This search looks among 11 crystals of space group Imma for one with a band gap of 2.94 eV, within 0.05 eV. Candidates are calculated one by one with PBE in SIESTA. We start from known values of the mean nearest-neighbour distance. Earlier calculations give them for all candidates, as listed below.

```
candidate,mean nearest-neighbour distance (Å)
Si2Ge,2.401
RbHg2,3.208
MgZnSiO4,1.806
Mg4TeSeS2,2.723
TiSnSe4,2.635
TiMoN,2.054
SrSnO3,2.187
Zr2SnN4,2.136
PdPbO2,2.145
TiVRe,2.687
MgZnSnO4,2.050
```

Earlier results for crystals of space group Imma show a trend. Those with a larger mean nearest-neighbour distance mostly have a smaller band gap. We use this to guide the choice.

First, Mg4TeSeS2 is calculated. The result is 0.77 eV. Since the value is too low, we move to a smaller mean nearest-neighbour distance. The candidate is MgZnSnO4 (2.050 Å), which gives 0.79 eV. The value falls short of the target. MgZnSiO4, whose mean nearest-neighbour distance is smaller at 1.806 Å, is calculated next. It gives 2.96 eV. The value fits the target within the tolerance. The search ends after three runs.